To find the thickness of a film with (0001) faces giving In2O3 (R-3c) a mean nearest-neighbour distance of 2.0665 Å (tolerance 0.0030 Å), a series of PBEsol calculations was carried out in VASP 6.6.1. The settings open to calculation are limited to 4.8, 7.3, 9.7 and 12.1 Å.

The first run, at 12.1 Å, gives 2.0907 Å. With the first result too high at an end of the range, only one side of the settings was left to try. Setting 9.7 Å came next and yielded 2.0825 Å. The change was in the right direction but insufficient. At 7.3 Å, further along, the result is 2.0680 Å. This meets the target within the tolerance, so the search is complete after three runs.